The aim is to find the strain along [110] under uniaxial stress at which the isotopically pure lattice thermal conductivity at 300 K of BN (zinc blende) equals 1515.8 W/(m K) to within 20.0 W/(m K). I use PBEsol calculations carried out with Quantum ESPRESSO. I could only run calculations at -3, -1.5, 0, +1.5 and +3 %, so the answer is restricted to these settings.

I start at 0 % and obtain 1813.6 W/(m K). The value so far exceeds the target. To find the right direction, I make a second run at -3 % and find 1950.0 W/(m K).

I reverse direction and go to +1.5 %, because the last step went the wrong way. It gives 1681.1 W/(m K). From a linear estimate based on the last two runs, I expect the target near +4.3 %. I run the closest available setting, +3 %, and obtain 1513.2 W/(m K). This matches the target of 1515.8 W/(m K) within the tolerance, so I stopped the search after four runs.